We sought the biaxial strain in the (001) plane at which the density of ZnI2O6 (P2_1) reaches 5.30 g/cm³, within 0.01 g/cm³, using r2SCAN calculations in VASP 6.6.1. No setting other than -1.5, -0.75, 0, +0.75 and +1.5 % is accessible to the calculations.

A first calculation at +0.75 % yielded 5.15 g/cm³.

So far the result is too low. It is known that stretching a crystal usually lowers its density. The search therefore moves to 0 %. There the value is 5.20 g/cm³.

From the last two runs, a linear estimate puts the target at about -1.50 %. The run at the nearest setting, -1.5 %, yielded 5.30 g/cm³.

This lies within the tolerance of the target value. No further runs are needed.